# Searching crystals that contain arsenic for a target band gap

The aim is to find, among 9 crystals that contain arsenic, a crystal whose band gap is 0.48 eV within 0.05 eV. We use PBEsol in Quantum ESPRESSO and calculate one candidate at a time. Before these calculations, all structures had been relaxed with PBE.

For guidance, the table below gives the known mean atomic mass of each candidate.

| candidate | structure | mean atomic mass (u) |
|---|---|---|
| Sr2Pd4SbAs2P | P4mm | 90.35 |
| In8As3P5 | Pm | 81.14 |
| Al5As2P3 | R3m | 37.77 |
| AlB2AsP2 | P3m1 | 30.91 |
| AlIn2As3 | I-4m2 | 80.23 |
| AlAs | wurtzite | 50.95 |
| Al5B2As5P2 | R3m | 42.36 |
| CaZn2As2 | P-3m1 | 64.14 |
| AlGaAsN | P222_1 | 46.41 |

The choice is guided by a trend seen in earlier results for crystals that contain arsenic: a higher mean atomic mass mostly means a smaller band gap. We start with AlGaAsN, which gives 0.00 eV. That falls short. A crystal with a lower mean atomic mass is next, namely AlB2AsP2 at 30.91 u, giving 0.46 eV. This crystal meets the target of 0.48 eV, so the search stops after two runs.